Searching among crystals of space group R3 that contain silicon for a prescribed density

Using PBEsol in Quantum ESPRESSO, we calculate the density of 12 crystals of space group R3 that contain silicon in sequence until one reaches 5.9 g/cm³ within 0.2 g/cm³.

The mean atomic mass of each candidate is already known and listed below.

```json
[
  {"candidate": "Hf3Si3N8", "mean atomic mass (u)": 52.27},
  {"candidate": "TaCr3Si4", "mean atomic mass (u)": 56.16},
  {"candidate": "Cr3FeSi4", "mean atomic mass (u)": 40.52},
  {"candidate": "Co3WSi3Ge", "mean atomic mass (u)": 64.69},
  {"candidate": "Si3Ge3N8", "mean atomic mass (u)": 29.59},
  {"candidate": "Ru4Si3Ge", "mean atomic mass (u)": 70.15},
  {"candidate": "CaMgSiCO6", "mean atomic mass (u)": 20.05},
  {"candidate": "V3NiSi4", "mean atomic mass (u)": 40.48},
  {"candidate": "MnCr3Si4", "mean atomic mass (u)": 40.41},
  {"candidate": "Cr3ReSi4", "mean atomic mass (u)": 56.82},
  {"candidate": "MnFeCo6Si8", "mean atomic mass (u)": 43.07},
  {"candidate": "VCo3Si3Ge", "mean atomic mass (u)": 48.08}
]
```

Among crystals of space group R3 that contain silicon, previous calculations indicate that those with a higher mean atomic mass tend to have a higher density. The search uses this trend.

First, TaCr3Si4 is calculated, yielding 7.3 g/cm³. The value is too high. Next comes MnFeCo6Si8, with a lower mean atomic mass of 43.07 u, giving 6.7 g/cm³. Linear estimation gives a mean atomic mass of about 25.62 u for the target. Among the candidates left, Si3Ge3N8 lies nearest at 29.59 u, and its result is 4.7 g/cm³. A straight line through the last two results puts the target at a mean atomic mass of about 37.68 u. Of the remaining candidates, MnCr3Si4 comes nearest (40.41 u) and gives 5.8 g/cm³. This is the crystal sought, and the search ends after four runs.